Finding the biaxial strain in the (001) plane that gives SrCa3Zn2N4 (Amm2) a target mean nearest-neighbour distance

The question addressed here is what biaxial strain in the (001) plane gives SrCa3Zn2N4 (Amm2) a mean nearest-neighbour distance of 2.0593 Å, to within 0.0010 Å. Each step is a calculation with SevenNet-0, carried out in SevenNet. The available settings are limited to -0.75, 0, +0.75 and +1.5 %.

Starting at 0 %, the value obtained is 2.0682 Å.

Too high so far. To establish the direction, a second point is taken at -0.75 %, which yields 2.0745 Å.

A straight line through the last two runs reaches the target at about +1.06 %. The nearest available setting is +0.75 %, which gives 2.0624 Å.

The change was in the right sense but insufficient, so +1.5 % is tried, with a result of 2.0570 Å.

No setting meets the target. The results for the neighbouring settings +0.75 % and +1.5 % lie either side of 2.0593 Å, but neither falls within the tolerance. The closer of the two is +1.5 %, at 2.0570 Å, and a straight line between them reaches 2.0593 Å at about +1.18 %.